Among 8 crystals with the wurtzite structure, the aim was to find one with an elastic constant C12 of 132.15 GPa within 3.00 GPa. The elastic constant C12 was calculated for one candidate at a time with PET-OMat-S+D3(BJ) in UPET 0.3.1. For each candidate, the volume per atom was already available from earlier calculations and is listed here.

\begin{tabular}{lr}
\hline
candidate & volume per atom (Å³) \\
\hline
GaN & 11.51 \\
InAs & 28.61 \\
CdTe & 34.71 \\
AlN & 10.40 \\
InN & 15.75 \\
ZnTe & 28.22 \\
HgTe & 35.18 \\
ZnO & 12.13 \\
\hline
\end{tabular}

Earlier results for crystals with the wurtzite structure had shown a tendency for those with a larger volume per atom to have a lower elastic constant C12, and the search made use of this.

The search began with ZnO, which gave 111.11 GPa. The next candidate, AlN, was chosen for its smaller volume per atom of 10.40 Å³, because the previous value was too low. It gave 131.27 GPa. This matched the target of 132.15 GPa within the tolerance, so this crystal was the one being looked for.